**Finding the biaxial strain in the (0001) plane at which SrCaO2 (R-3m) has the desired strain normal to the plane**

For SrCaO2 (R-3m), the biaxial strain in the (0001) plane is sought at which the strain normal to the plane equals -1.3 % to within 0.1 %. The calculations use r2SCAN in VASP 6.6.1. The available settings are limited to -2, -1, +1 and +2 %, and no runs can be made at other values.

The search begins at -1 %, with a result of 0.6 %. It is known that a crystal that is stretched in a plane usually gets thinner across it. With the current value too high, this points to +1 % as the next setting, which gives -0.6 %. A linear estimate through the two latest runs gives about +2.2 %. The run at the nearest setting, +2 %, yields -1.3 %. This is within the tolerance, and the search ends here.